At which biaxial strain in the (001) plane does the mean nearest-neighbour distance of K2PtCl6 (Fm-3m) reach 2.5602 Å, within 0.0010 Å? This is determined here through PBEsol calculations in SIESTA. The admissible settings are limited to -2.25, -1.5, -0.75 and 0 %.

The run at -2.25 % returns 2.5500 Å. At this stage the result is too low. It is known that stretching a crystal usually moves its atoms apart. The search therefore moves to -0.75 %, where the value is 2.5629 Å. Since the target falls between the values at -2.25 % and -0.75 %, the next run is made at -1.5 %, between them, and yields 2.5566 Å. The search ends without a suitable setting. Settings -1.5 % and -0.75 % are adjacent and bracket the target of 2.5602 Å, but both results fall outside the tolerance. Of the two, -0.75 % comes closest, at 2.5629 Å. A straight line between them would meet the target near -1.07 %.